Calculations with PBEsol in VASP are used to determine the pressure at which AlGaB2N4 (R3m) has a lattice parameter c of 28.092 Å, to within 0.010 Å. Calculations are available only at the following settings: 0, 3, 6 and 9 GPa.

The search opens with a run at 0 GPa, which gives 28.330 Å. The current value is too high, and the physics offers a clear guide here: pressure usually shortens the lattice parameters. Following this, the search turns to 6 GPa, where the value is 28.168 Å. Fitting a straight line to the last two results gives an estimate of about 8.8 GPa. The nearest available choice is 9 GPa, where the calculation returns 28.093 Å. That result is close enough to the target, so no further runs are needed. In total the search took three runs.